## Setting the pressure so that NbN (NiAs type) has the required density

We seek the pressure at which NbN (NiAs type) has a density of 8.272 g/cm³ (tolerance 0.020 g/cm³). The density is calculated with revPBE, using SIESTA 5.4.2. We may carry out runs at 0, 4, 8 and 12 GPa and at no intermediate or additional settings.

A first calculation at 0 GPa yields 8.160 g/cm³. The value so far is too low. Since pressure raises the density, the next setting to try is 4 GPa, which gives 8.266 g/cm³. The result agrees with the target of 8.272 g/cm³ within the tolerance, so no further runs are needed.